Screening crystals of space group P4/nmm that contain fluorine for a target lattice parameter c

The task is to find, among 13 crystals of space group P4/nmm that contain fluorine, a crystal whose lattice parameter c is 9.396 Å within 0.100 Å. We use LDA in VASP and calculate one candidate after the other.

Each candidate comes with a known mean atomic mass, shown in this table.

```
candidate  mean atomic mass (u)
BaCdPF                    74.93
CsKWF6                    52.20
BaLiTeF                   72.72
BaCdSbF                   97.62
PbClF                     87.22
CaClF                     31.51
BaCuTeF                   86.87
BaAgTeF                   97.95
BaClF                     63.93
BaCdAsF                   85.92
BaAuTeF                  120.22
BaCuSF                    62.98
SrClF                     47.36
```

We pick candidates with one trend in mind. In earlier results for crystals of space group P4/nmm that contain fluorine, a higher mean atomic mass mostly came with a larger lattice parameter c.

1. Starting with BaCdPF, we get a lattice parameter c of 9.213 Å.
2. We need a higher result, which points to a higher mean atomic mass. BaCuTeF, with 86.87 u, gives 9.108 Å.
3. This goes against the rule of thumb: BaCuTeF takes us further from the target. Clearly the mean atomic mass is not the only factor, and the search goes on. Since we are below the target, we move to a higher mean atomic mass and try BaCdSbF, with a mean atomic mass of 97.62 u. This gives 9.394 Å.

The result is within the tolerance, and this crystal is the one the search was after.